**Target surface energy: a search among films that contain manganese**

We are looking among 9 films that contain manganese for one with a surface energy of 1.45 J/m², give or take 0.05 J/m². Candidates are calculated one by one with PBEsol in GPAW 26.7.0. Earlier calculations give the following mean nearest-neighbour distance for each candidate.

| candidate | crystal structure | film | mean nearest-neighbour distance (Å) |
|---|---|---|---|
| MnSe(001) | rock salt | 5.2 Å | 2.602 |
| CaMn2Ge2(100) | I4/mmm | 7.9 Å | 2.509 |
| MnMo(010) | Cmmm | 4.2 Å | 2.457 |
| Mn2CuSn(100) | Ama2 | 4.3 Å | 2.588 |
| MnNi3(111) | Cu3Au type | 6.1 Å | 2.455 |
| MnGa(110) | P4/mmm | 9.4 Å | 2.584 |
| MnNi2Sb(110) | Heusler | 4.2 Å | 2.487 |
| MnNi(110) | CsCl type | 10.1 Å | 2.445 |
| MnAl(110) | P4/mmm | 3.9 Å | 2.570 |

Among films that contain manganese, those with a larger mean nearest-neighbour distance mostly have a lower surface energy, judging by earlier results. That shapes which candidate we try.

The first candidate is MnGa(110), and its surface energy comes out at 1.74 J/m².

Since the value is too high, we try MnSe(001), which has a larger mean nearest-neighbour distance of 2.602 Å. Result: 0.33 J/m².

The straight line through the two most recent results hits the target at about 2.588 Å in mean nearest-neighbour distance. Nearest remaining is Mn2CuSn(100), at 2.588 Å, giving 1.42 J/m².

So this is the one, and the search ends here.